## Finding the pressure at which SiO2 (P3_221) reaches a target lattice parameter c

For SiO2 (P3_221), the pressure giving a lattice parameter c of 5.1427 Å within 0.0100 Å is located with non-SCC DFTB calculations in DFTB+. Calculations are available only at 0, 4, 8 and 16 GPa.

A first run at 0 GPa gives 5.3280 Å.
The result is too high. It is known that pressure usually shortens the lattice parameters, which points to 8 GPa. The run at 8 GPa gives 5.0849 Å.
Between 0 GPa and 8 GPa the result must pass the target, so we run at 4 GPa in between, obtaining 5.1478 Å.
This meets the target within tolerance, which ends the search.